Our question: which of 8 films with (110) faces that contain lithium has a density of states near the Fermi level of 0.515 states/eV per atom, within 0.010 states/eV per atom? We calculate the density of states near the Fermi level for one candidate at a time, with PBE in VASP.

Before we start, here is the mean nearest-neighbour distance of each candidate, taken from earlier calculations.

| candidate | crystal structure | film | mean nearest-neighbour distance (Å) |
|---|---|---|---|
| LiAg2(110) | – | 7 Å, Ag at the surface | 2.644 |
| LiPb(110) | CsCl type | 5.0 Å | 3.036 |
| LiTiO2(110) | P4/mmm | 4.2 Å | 1.988 |
| LiInO(110) | – | 9 Å, In at the surface | 2.116 |
| LiInCdNi(110) | F-43m | 4.5 Å | 2.654 |
| LiPd2Sb(110) | Heusler | 4.5 Å | 2.664 |
| Li(110) | bcc | 9.7 Å | 2.902 |
| Ca2LiMg(110) | Heusler | 8.4 Å | 3.335 |

In earlier results for films with (110) faces that contain lithium, mean nearest-neighbour distance and density of states near the Fermi level mostly rise together. So we pick candidates by their mean nearest-neighbour distance.

The first candidate is LiInO(110). Its density of states near the Fermi level comes out at 0.163 states/eV per atom. To bring the value up, the next candidate has a larger mean nearest-neighbour distance: LiPd2Sb(110) (2.664 Å). The result is 0.491 states/eV per atom. With the result below the target, the search moved to Li(110), whose mean nearest-neighbour distance is larger at 2.902 Å, and obtained 0.515 states/eV per atom. So this is the crystal that matches the target of 0.515 states/eV per atom. The search ends.